Screening crystals that contain zirconium for a specified formation energy

This section searches 10 crystals that contain zirconium for a formation energy of -0.6528 eV/atom, with a tolerance of 0.0900 eV/atom. We compute the formation energy of one candidate after another with r2SCAN in the unnamed code. For each candidate, the volume per atom is already known from previous calculations. The table collects these values.

| candidate | structure | volume per atom (Å³) |
|---|---|---|
| ZrTi2WC4 | I-4m2 | 10.84 |
| ZrHfN2 | Pmmn | 11.84 |
| ZrAlNi2 | P6_3/mmc | 14.47 |
| ZrC | P6_3mc | 16.41 |
| ZrHfTi2O8 | Pmmm | 11.61 |
| Zr2GeO6 | P-3m1 | 10.35 |
| ZrHfCu | I4mm | 18.93 |
| ZrNb2VN4 | P3m1 | 10.46 |
| ZrCrN2 | P4/mmm | 10.90 |
| ZrHfTi2Pb4O12 | I4mm | 13.58 |

Within crystals that contain zirconium, a crystal with a larger volume per atom mostly also has a higher formation energy, according to earlier results. The choice of the next candidate rests on this. For ZrHfCu, our first candidate, the calculation yields -0.1478 eV/atom. Too high a value calls for a smaller volume per atom. With 16.41 Å³, ZrC fits, and its calculation yields -0.4978 eV/atom. A linear estimate from the last two results places the target near a volume per atom of 15.29 Å³. We take ZrAlNi2, the closest of those left at 14.47 Å³, and obtain -0.6431 eV/atom. After three runs, ZrAlNi2 yields -0.6431 eV/atom and so meets the target.